A search over the biaxial strain in the (001) plane for the volume per atom of Li3V3SeS5 (Cm)

The target is a volume per atom of 14.69 Å³ for Li3V3SeS5 (Cm), with a tolerance of 0.03 Å³, and the setting to be varied is the biaxial strain in the (001) plane. The calculations are done with PET-OMAD-S in UPET 0.3.1. Only the settings -1.5, -0.75, 0, +0.75 and +1.5 % are available for the runs.

At 0 %, the first run gives a value of 14.57 Å³. Stretching a crystal usually gives it more volume, as is known from physics. With the current value too low, this fixes the side on which the next setting lies, and +1.5 % was therefore run. Its result was 14.82 Å³. The last two runs define a straight line that crosses the target at about +0.72 %. Of the available settings, +0.75 % is closest, and it yields 14.69 Å³. This is within the tolerance, and the search ends here after three runs.

The runs discussed so far are summarised in the table below, which keeps the order in which they were performed.

\begin{tabular}{lr}
\hline
strain (\%) & volume per atom (Å³) \\
\hline
0 & 14.57 \\
1.5 & 14.82 \\
0.75 & 14.69 \\
\hline
\end{tabular}